The question is which of 9 crystals of space group R-3m has a band gap of 3.12 eV, within 0.03 eV. The band gap is calculated for one candidate at a time with rVV10 in VASP.

Values of formation energy, known for each candidate from previous calculations, are summarised in the following table.

| candidate | formation energy (eV/atom) |
|---|---|
| Nb2Si4C5 | -0.02 |
| Ga2TeSe2 | -0.30 |
| GeSnSb4S8 | -0.39 |
| Sc2GeTe4 | -0.82 |
| BaI2 | -2.07 |
| Sc2SnTe4 | -0.87 |
| GeSnSb4Te8 | -0.15 |
| GeSnSb4Se8 | -0.29 |
| Sn2C3 | 1.05 |

Earlier results for crystals of space group R-3m show that those with a higher formation energy mostly have a smaller band gap. This was used to guide the choice of candidates.

1. A first calculation for Nb2Si4C5 yields 0.00 eV.
2. Since the value is too low, a lower formation energy is looked for. BaI2 (-2.07 eV/atom) is chosen and gives 3.11 eV.

The target of 3.12 eV is met within the tolerance, so this crystal is the one that was looked for.